This workflow looks for the biaxial strain in the (001) plane that brings the maximum zone-centre phonon frequency without LO shift of GaInAs2 (P-4m2) to 237.48 cm⁻¹, with a tolerance of 0.80 cm⁻¹. The calculations use PBE in GPAW. Runs are available only at the following settings: -1.5, -0.75, 0, +0.75 and +1.5 %.

A first run is made at -0.75 %. It gives 234.07 cm⁻¹.

The result lies below the target. With only one run, the direction is not yet known, so the next run is placed at -1.5 %. It gives 237.39 cm⁻¹.

This result is within the tolerance, so the search ends here.